The biaxial strain in the (001) plane at which the minimum direct gap of Zr3HfO8 (P-4m2) reaches 4.144 eV, within 0.010 eV, is sought. It is determined by calculations with rev-vdW-DF2 in VASP. Runs are limited to the following settings: -0.8, 0, +0.8 and +1.6 %.

The first run, at +0.8 %, gives 4.046 eV. As the result is too low and a single run does not indicate the direction, a second calculation is performed at +1.6 %, yielding 3.873 eV. On a straight line through the last two results the target lies near +0.35 %. This is approximated by 0 %, which gives 4.113 eV. The change was in the right direction but too small. A run further on, at -0.8 %, gives 4.170 eV. A setting that meets the tolerance is not found. The target, 4.144 eV, is bracketed by the results for the neighbouring settings -0.8 % and 0 %. The closer of these is -0.8 %, which gives 4.170 eV. An estimate of about -0.44 % for the setting that would reach the target is obtained by linear interpolation.